The aim is to find the biaxial strain in the (100) plane at which Ta3VO10 (Pm) has a band gap of 1.577 eV (tolerance 0.010 eV). Calculations were run with PBEsol in the unnamed plane-wave code. The available settings are limited to -1.5, -0.75, 0, +0.75 and +1.5 %.

The search begins at 0 %, which yields 1.502 eV. The result is under the target, but one run alone gives no direction. At -1.5 %, the value is 1.612 eV. From a linear estimate the target should lie at roughly -1.02 %. The run is made at -0.75 %, the closest available setting, and returns 1.578 eV. This is within the tolerance of the target, so the search ends here.